At what strain along [1-100] under uniaxial stress does the isotopically pure lattice thermal conductivity at 300 K of Al2O3 (R-3c) reach 36.43 W/(m K), within 0.40 W/(m K)? We answer this with PBEsol calculations in VASP. Runs are limited to -1.5, 0, +1.5 and +3 %, and no intermediate settings are available.

A first calculation is made at 0 % and gives 34.95 W/(m K). The value falls short of the target. Since one run alone does not indicate the direction, we try -1.5 % next and obtain 36.19 W/(m K). With this, the target of 36.43 W/(m K) is met within the tolerance, and the search stops here.